At what strain along [100] under uniaxial stress is the mean nearest-neighbour distance of Zr2Ti2CrN5 (Immm) equal to 2.152 Å, within 0.001 Å? We answer with PBEsol runs in VASP 6.6.1. The search is restricted to 0, +1.5, +3 and +4.5 %, since no other settings can be run.

Run 1, at 0 %, gives 2.133 Å. So far the result is too low, and stretching a crystal usually moves its atoms apart. This points to +3 %, which gives 2.148 Å. Drawing a straight line through the last two points puts the target near +3.8 %. We run the nearest setting, +4.5 %, and get 2.152 Å. This is within the tolerance, and the search stops here, after three runs.